For NbInS4 (R-3m), the pressure giving a volume per atom of 15.492 Å³, within 0.200 Å³, was sought. The runs used PBEsol in GPAW. Runs were available for 0, 5, 10 and 20 GPa, and only for these.

The run at 0 GPa came first and yielded 19.733 Å³.

5 GPa was run next and gave 18.689 Å³. It lay on the side indicated by physics, since pressure lowers the volume per atom and the value so far had been too high.

Taking a straight line through the previous two runs, the target lay at about 20.3 GPa. 20 GPa was the nearest setting available and gave 15.477 Å³.

This was within the tolerance, and the search ended after three runs.